For GaAlSb2 (P3m1), we look for the biaxial strain in the (11-20) plane at which the band gap equals 1.253 eV within 0.020 eV. Each run uses PBE0 in PySCF. Before these calculations, we relax the crystal structures with PBE. The setting must come from the list -4.5, -3, -1.5 and 0 %, as these are the only values at which a run is possible.

We begin at -4.5 % and obtain 0.905 eV. With the first run at the outermost setting and its value too low, all remaining settings lie on a single side. The calculation therefore continues with -1.5 %, which yields 1.206 eV. The last step goes the right way but not far enough, so we move on to 0 %. It gives 1.258 eV. This lies within the tolerance, and the search ends after three runs.

For reference, the next table gathers all of these runs in the sequence in which they were performed.

```
strain (%)  band gap (eV)
-4.5                0.905
-1.5                1.206
0                   1.258
```